# Search among point defects in crystals that contain nitrogen for a chosen change in volume per atom

PET-MAD-S 1.6 calculations in UPET 0.3.1 are used to find, among 8 point defects in crystals that contain nitrogen, one with a change in volume per atom of 2.097 %. A result within 0.090 % counts as a match. Candidates are calculated one by one. For each candidate, the distance to the site's neighbours is known from earlier calculations. The values follow.

```
candidate  crystal structure                                                                defect  mean distance to neighbours (Å)
ZrN                rock salt                                                                 25% B                             2.33
Ti3CN2                  C2/m                                             F-doped, cell of 36 atoms                             2.31
ZrVN2                  P-3m1  Ta-doped, −4.5% biaxial strain in the (0001) plane, cell of 36 atoms                             2.24
NaNO3                   R-3c                                            Mg-doped, cell of 40 atoms                             2.11
TiMoN                  I-4m2                        10% C, +0.8% biaxial strain in the (001) plane                             2.11
TaW2N3                 P-6m2                                             C-doped, cell of 24 atoms                             2.19
Nb4WCN4                 P3m1                                             P-doped, cell of 40 atoms                             2.35
VN                   WC type                                                               5.56% C                             2.07
```

For point defects in crystals that contain nitrogen, the distance to the site's neighbours and the change in volume per atom mostly rise together. Earlier results show this. The choice of the next candidate follows it.

The search starts with Ta-doped ZrVN2. The result is −0.225 %. Below the target. The search turns to P-doped Nb4WCN4, whose distance to the site's neighbours is 2.35 Å, a larger value. Its result is 2.057 %. This crystal is the match. The search took two runs.